AlN (wurtzite): adjusting biaxial strain in the (11-20) plane to reach a set mean nearest-neighbour distance

Runs with PET-OMAD-S in UPET 0.3.1 search for the biaxial strain in the (11-20) plane that brings the mean nearest-neighbour distance of AlN (wurtzite) to 1.8839 Å, within 0.0010 Å. The available settings are -2.25, -1.5, -0.75 and 0 %, and nothing in between can be run.

Run one: -1.5 %, giving 1.8771 Å. Because stretching a crystal usually moves its atoms apart, a value that is too low calls for a move toward 0 %. There the result is 1.8921 Å.

The last two results, joined by a straight line, point to about -0.82 %. At -0.75 %, the closest setting, the value is 1.8842 Å. That is within the tolerance of the target, so the search ends.

For reference, the runs in the order they were carried out:

| strain (%) | mean nearest-neighbour distance (Å) |
|---|---|
| -1.5 | 1.8771 |
| 0 | 1.8921 |
| -0.75 | 1.8842 |